A prescribed lattice parameter a for HfSn3O8 (Pmmm) and the share of Sn replaced by Si required to reach it

Calculations with MACE-MPA-0, performed with MACE 0.3.16, are used to establish at which share of Sn replaced by Si the lattice parameter a of HfSn3O8 (Pmmm) comes to 2.9458 Å within 0.0200 Å. The settings open to calculation are restricted to 0, 33.3, 66.7 and 100 %.

The starting point is 0 %, for which 3.2278 Å is found.

The first run was made at the outermost setting available, and the value it gave lies above the target. Only settings on one side therefore remain, and the next run is made at 66.7 %, which gives 2.9546 Å. With this result the target of 2.9458 Å is reached within the tolerance, and the search is ended.